Which of 12 crystals of space group P6/mmm has a mean nearest-neighbour distance within 0.030 Å of 2.606 Å? Candidates are calculated one by one with PET-OMat-S in UPET.

The mean atomic mass is already known for every candidate and is listed below.

```
candidate    mean atomic mass (u)
PtGe2                      113.45
WSeO6                       44.85
LaNi2Si3                    56.76
GdPt5                      188.78
HfFe6Si6                    52.47
HfMn6Ge2Sn4                 86.79
TiCo6Ge6                    64.40
TiB2                        23.16
GaFe2                       60.47
LaPb2                      184.44
LuPt5                      191.73
BaRu2                      113.16
```

For crystals of space group P6/mmm, earlier results link a higher mean atomic mass with a larger mean nearest-neighbour distance in most cases. Candidates are picked on that basis.

The first candidate is TiCo6Ge6, with a mean nearest-neighbour distance of 2.448 Å.

To bring the value up, HfMn6Ge2Sn4 is calculated next, with a higher mean atomic mass of 86.79 u. It yields 2.621 Å.

The value falls inside the tolerance. This is the crystal the search was for.